Aim: among 12 crystals of four elements, find one with a minimum direct gap of 4.643 eV, within 0.200 eV. Candidates are calculated one by one with GLLB-SC in GPAW. Before these calculations, the crystal structures had been relaxed with r2SCAN. Each candidate's mean atomic mass is known beforehand and listed below.

```
candidate	structure	mean atomic mass (u)
KAs4IO6	P6/mmm	46.81
Al2InAs2P	I-4m2	58.27
Sr2YSbO6	Fm-3m	48.19
MgZnSeS	P3m1	50.18
ZnH8Br2N4	C2/m	19.29
K2AgSbI6	Fm-3m	106.92
BaTiSO2	P4/mmm	49.85
Cs2NaBiI6	Fm-3m	125.92
Na2ZnSiO4	Pc	25.43
Ge4Te2SeS	C2/m	82.09
Cd4TeSeS2	Amm2	90.04
ZrZnCu2Se4	I-42m	74.95
```

Earlier results for crystals of four elements show that a higher mean atomic mass mostly goes with a smaller minimum direct gap, which guides the choice. The search starts with K2AgSbI6, which gives 1.775 eV. To go up, the next choice is ZrZnCu2Se4, whose mean atomic mass of 74.95 u is lower. It gives 1.951 eV. The result is too low. Next comes KAs4IO6, whose mean atomic mass is lower (46.81 u). It gives 4.718 eV. This is the crystal that was wanted, and the search ends.